# Which of the films that contain iron has the net spin moment per atom I am after

Target: a net spin moment per atom of 2.03 μB, within 0.07 μB, among 10 films that contain iron. Calculations are PBEsol in the unnamed code, one candidate per run. I collected the density of states near the Fermi level of the candidates from earlier calculations:

```
candidate          crystal structure                     film  DOS within 0.2 eV of the Fermi level (states/eV per atom)
FeOsMoB4(001)                      –  12 Å, Os at the surface                                                      0.476
FeCo2(11-20)                   P-6m2                    4.9 Å                                                      1.043
FeCoB(110)                      Fmmm                    7.1 Å                                                      0.758
Fe2Si(11-20)                   P-3m1                    7.8 Å                                                      0.958
Mg3Fe3Br2F10(100)                  –  10 Å, Br at the surface                                                      0.577
Al3Fe2(001)                   I4/mmm                    7.1 Å                                                      0.798
Fe6GeSn(0001)                      –   8 Å, Ge at the surface                                                      0.766
Fe2Co4Ni(100)                   C2/m                   14.9 Å                                                      1.062
AlFeCo(010)                        –   8 Å, Al at the surface                                                      0.791
MnFePdSi(110)                      –   8 Å, Fe at the surface                                                      0.723
```

Earlier results for films that contain iron show that those with a higher density of states near the Fermi level mostly have a larger net spin moment per atom. I use this to choose the next candidate.

I started with FeCoB(110) and got 1.01 μB. Too low. I moved to FeCo2(11-20), whose density of states near the Fermi level is higher (1.043 states/eV per atom), and got 2.07 μB. Close enough to 2.03 μB. This is the one.